The aim is to find the thickness of a film with (110) faces that brings the electron affinity of AlN (zinc blende) to 2.958 eV within 0.030 eV. We calculate this with PBE in VASP. We compute this quantity only at 4.7, 7.8, 10.9 and 14 Å.

We start at 4.7 Å and obtain 3.567 eV. Because the first run sits at an extreme setting and its value exceeds the target, every remaining candidate lies on one side. The next run uses 10.9 Å and yields 3.030 eV.

Since the step points in the right direction but is too small, the next run is at 14 Å. It yields 2.957 eV. This result lies within the tolerance, and the search ends.